The question here is which share of Al replaced by Ga gives LiAlO2 (R-3m) a maximum zone-centre vibration frequency of 562.02 cm⁻¹, within 7.00 cm⁻¹. We calculate the maximum zone-centre vibration frequency with PBEsol, using VASP 6.6.1. We can only run the calculations at 0, 33.3, 66.7 and 100 %.

At 66.7 %, our first run yields 603.16 cm⁻¹. Because the result is too high and one run gives no direction, we add a run at 0 %, which yields 714.29 cm⁻¹. A straight line through the last two runs reaches the target at about 91 %. The nearest available setting is 100 %, which gives 564.76 cm⁻¹. This lies within the tolerance of the target, so the search ends after three runs.